Which of 11 crystals of space group R3 that contain germanium has a formation energy of −0.4670 eV/atom, within a tolerance of 0.1000 eV/atom? To answer this, the formation energy is computed for each candidate in turn with PBE in VASP. Earlier calculations provide the volume per atom of each candidate, as listed in the following table.

```
candidate       volume per atom (Å³)
Mg2GeSnO6                      10.69
Ti4Si3Ge                       15.59
Co4Si3Ge                       11.26
Mg2Zn2Ge3SnO12                 10.59
Sc2GeSnO6                      12.81
CrCuGe2O6                      10.18
CoNi3Ge4                       13.04
Mg2ZrGeO6                      10.90
Mg2HfGeO6                      10.85
Mg2TiGeO6                      10.30
Ru4Ge3C                        13.93
```

Among crystals of space group R3 that contain germanium, previous calculations indicate that a larger volume per atom generally accompanies a higher formation energy. The search is directed accordingly.

The initial candidate, Ru4Ge3C, gives a value of 0.0539 eV/atom. Because this value is above the target, the next calculation concerns CoNi3Ge4, whose volume per atom is smaller, at 13.04 Å³. It returns −0.1733 eV/atom. According to a straight line through the two most recent results, the target corresponds to a volume per atom of about 11.89 Å³. The candidate closest to this value is Co4Si3Ge, with 11.26 Å³, and it produces −0.4906 eV/atom. The result matches the target of −0.4670 eV/atom, so this crystal is the one sought, found after three runs.